### A search for a target minimum direct gap of Si3Ge3N8 (R3) by adjusting the strain along [0001] under uniaxial stress

Calculations with PBE0@PBE in GPAW 26.7.0 are used to find the strain along [0001] under uniaxial stress at which Si3Ge3N8 (R3) has a minimum direct gap of 5.11 eV, to within 0.01 eV. All structures used here had first been relaxed with PBE. The choice is limited to -0.75, 0, +0.75 and +1.5 %, because runs were possible only at these settings.

We start at 0 %, which gives 5.16 eV. This is too high, and one run does not show which way to go, so a second run is made at +0.75 %. It gives 5.11 eV. This is within the tolerance, so the search ended after two runs.